Calculations with WC in GPAW serve to determine the strain along [111] under uniaxial stress at which W (bcc) reaches a mean nearest-neighbour distance of 2.6771 Å, within 0.0030 Å. The accessible settings are limited to -2.25, -1.5, -0.75 and 0 %, and no intermediate values can be run.

The search starts at 0 %, which gives 2.7372 Å. Physically, stretching a crystal usually moves its atoms apart. The value so far being too high, the next run uses -1.5 % and produces 2.6962 Å. Using a straight line through the last two runs, the estimate is about -2.20 %. The nearest setting, -2.25 %, yields 2.6756 Å. This is within the tolerance of the target, and the search ends.